This search determines the strain along [010] under uniaxial stress that brings the maximum atomic spin moment of Fe3CoB4 (Pm) to 1.305 μB, within 0.005 μB. Calculations use PBE and are performed in GPAW 26.7.0. Runs are available only at the following settings: -3, -1.5, 0, +1.5 and +3 %.

First run: setting 0 %, result 1.296 μB.
Since the value falls short of the target and a single point gives no slope, a run at +3 % follows. Result: 1.251 μB.
Reversing direction, the run at -1.5 % gives 1.321 μB.
-1.5 % and 0 % are neighbouring settings, and the target of 1.305 μB lies between their results. Neither result is within the tolerance. The closer one is obtained with 0 %: 1.296 μB. Linear interpolation between the two results reaches the target at about -0.5 %.

The following table lists the runs above in the order in which they were made.

```
strain (%),max. spin moment of an atom (μB)
0,1.296
3,1.251
-1.5,1.321
```